**Finding the share of Cu replaced by Mn that gives Cu3Sn (P6_3/mmc) a chosen distance to the site's neighbours**

At what share of Cu replaced by Mn does the distance to the site's neighbours of Cu3Sn (P6_3/mmc) reach 2.729 Å, to within 0.001 Å? We answer this with calculations using PET-OMat-S in UPET. The choice is restricted to 0, 5.56, 8.33 and 16.67 %, since these are the only settings at which a run can be made.

The search opens with a run at 16.67 %, which gives 2.745 Å.

An extreme setting was used first, and it produced a value above what we want. The search can only go one way from there. The next run, with 8.33 %, gives 2.744 Å.

Since we are closer but not yet there, the next run goes further, to 5.56 %. It gives 2.740 Å.

The result has moved towards the target without reaching it, so we go further, to 0 %, and find 2.729 Å.

This result lies within the tolerance, which completes the search.